# Exercise: choosing among crystals of space group P-6m2 by volume per atom

Which of these 11 crystals of space group P-6m2 reaches a volume per atom of 18.8 Å³, within 0.4 Å³? Candidates are calculated singly with rev-vdW-DF2 in Quantum ESPRESSO.

The table below lists the mean atomic mass of each candidate, known in advance.

| candidate | mean atomic mass (u) |
|---|---|
| BeSiAs2 | 47 |
| ZrReTe2S2 | 99 |
| TiReMo2Se8 | 88 |
| TaMoTe4 | 131 |
| InB3P2N2 | 30 |
| AlBPN | 21 |
| ZnGa2SiO6 | 33 |
| TiMo3Se8 | 81 |
| HfMo3S8 | 60 |
| Al2PCl | 30 |
| TaWS4 | 82 |

Guide: in earlier results for crystals of space group P-6m2, the volume per atom is mostly larger where the mean atomic mass is higher.

First, ZnGa2SiO6. Its volume per atom comes out as 10.6 Å³. To bring the value up, we choose a higher mean atomic mass. TiReMo2Se8 has 88 u and gives 20.9 Å³. Linear estimate from the last two results: a mean atomic mass of about 77 u. The closest remaining candidate is TiMo3Se8, at 81 u. It gives 20.8 Å³. This is too high, so a crystal with a lower mean atomic mass comes next: HfMo3S8, with a mean atomic mass of 60 u. It gives 18.8 Å³. The search ends here: this crystal is the one sought, after four runs.